To find, among 10 crystals that contain tin, the one with a band gap of 3.17 eV, within 0.10 eV, I calculated the candidates one by one using r2SCAN in VASP. The crystal structures themselves had been relaxed beforehand with PBEsol.

The mean atomic mass was known beforehand for all candidates, and I have listed it in the table below.

```
candidate,mean atomic mass (u)
TiSnO4 (P-3m1),38
In2CuAuSn6 (C2),120
InAg9AuSn (Pm),117
TiMnCo4Sn2 (P4/nmm),72
SiGe2SnO8 (P3m1),35
CsLaSn2O6 (I-42m),61
ZrFe2Sn2 (I4/mmm),88
BaTi2SnO6 (Pmm2),45
ZnCdGeSnO6 (R3),47
HfGeSn2O8 (Pmmm),51
```

For crystals that contain tin, earlier results show the mean atomic mass and band gap mostly move in opposite directions: where the mean atomic mass is higher, the band gap is mostly smaller. That guided the choice. The search began with BaTi2SnO6, at 1.59 eV. Being too low, the result pointed to a crystal with a lower mean atomic mass. That was SiGe2SnO8, at 35 u, with a result of 3.47 eV. A straight line through the last two results puts the target at a mean atomic mass of about 37 u. Of the crystals left, TiSnO4 comes nearest, at 38 u, and it gave 3.12 eV. This is therefore the crystal the search was meant to find, reached after three runs.